At which biaxial strain in the (0001) plane does the volume per atom of GeC (P3m1) come to 11.8 Å³, within 0.1 Å³? Runs with GFN1-xTB in tblite were made to find out. Only the settings -4.5, -3, -1.5 and 0 % were available for the runs.

The first run, at 0 %, gave 12.4 Å³.

The result up to this point was too high, and stretching a crystal usually gives it more volume. The search therefore went on with -1.5 %, which gave 12.1 Å³.

The last two runs, joined by a straight line, met the target near -3.0 %. The next run used -3 %, as near as was available, and gave 11.8 Å³.

At -3 %, with 11.8 Å³, the target was met after three runs.